At what share of Hg replaced by Zn does the density of Hg4Te3S (Pmm2) reach 6.191 g/cm³, within 0.100 g/cm³? To be settled by PBEsol calculations in the unnamed plane-wave code. The available settings are 0, 25, 50, 75 and 100 %. No runs are possible between or beyond them.

Starting at 100 % gives 5.502 g/cm³.

A value below the target at the end of the range leaves only one direction open. The run with 50 % comes next and gives 6.874 g/cm³.

From a linear estimate the target lies at about 75 %. The run at 75 %, as near as is available, gives 6.217 g/cm³.

Inside the tolerance, so search finished. Total: three runs.

For reference, the full list of runs, in the sequence they were done:

```
share replaced (%)  density (g/cm³)
100                           5.502
50                            6.874
75                            6.217
```